This report covers a search for the biaxial strain in the (001) plane that gives HfSnO4 (Cmmm) a minimum direct gap of 3.22 eV within 0.01 eV, based on LAK calculations in VASP 6.6.1. The geometries were taken from a previous relaxation with PBEsol. No settings other than 0, +0.8, +1.6 and +2.4 % can be run.

The initial calculation is made at 0 % and returns 3.38 eV. Setting +0.8 % was chosen next. The first run, at the end of the available range, had given a value above the target, which leaves only settings on one side. The run with +0.8 % gives 3.31 eV.

Fitting a straight line to the last two results puts the target near +1.83 %. A run at +1.6 %, the nearest available setting, yields 3.23 eV. That meets the target of 3.22 eV within the set tolerance, so no further runs are needed.